For ZrTi3O8 (Cm), the biaxial strain in the (010) plane is sought at which the density equals 4.06 g/cm³ within 0.01 g/cm³. The search uses PBEsol as implemented in VASP 6.6.1. It should be borne in mind that the workflow permits runs at 0, +1, +2 and +3 % alone.

At 0 %, the starting point, the result is 4.16 g/cm³. The value so far is too high. Since stretching a crystal usually lowers its density, the next setting lies on the side this indicates, and +2 % gives 4.06 g/cm³. With this the target of 4.06 g/cm³ is met to within tolerance, and no further runs are needed.